We want to find the biaxial strain in the (010) plane at which TiSiN2O (Cc) has a band gap of 2.35 eV, allowing 0.03 eV either way. Each run is a calculation with PBEsol in SIESTA. Runs are available at -1.2, 0, +1.2 and +2.4 % and at no other settings.

Starting at 0 %, the calculation returns 2.49 eV.

That is too high. With one run we cannot yet tell which way to go, so we try +1.2 % next and get 2.43 eV.

A straight line through the last two runs reaches the target at about +2.8 %. The nearest available setting is +2.4 %, which gives 2.30 eV.

None of the available settings gives a result within the tolerance. The target of 2.35 eV falls between the results for +1.2 % and +2.4 %, which are neighbours. The closest is +2.4 %, with 2.30 eV. Linear interpolation between the two results suggests the target would be met at about +1.9 %.